Finding the pressure that gives ZnSnTe2 (R-3m) a chosen density

The question is which pressure brings the density of ZnSnTe2 (R-3m) to 7.02 g/cm³, within 0.02 g/cm³. Runs with PBEsol in VASP 6.6.1 are used to find it. The search is restricted to 0, 1, 2, 3 and 4 GPa, since runs are possible at these settings alone.

The initial setting is 4 GPa. It gives 7.35 g/cm³. It is known that pressure raises the density. With the current value too high, this fixes the side on which the next setting lies. The run at 3 GPa gave 7.24 g/cm³.

A linear estimate puts the target at roughly 1.0 GPa. The nearest setting, 1 GPa, gives 7.01 g/cm³. With this result, the target of 7.02 g/cm³ is met within the tolerance. The search is complete.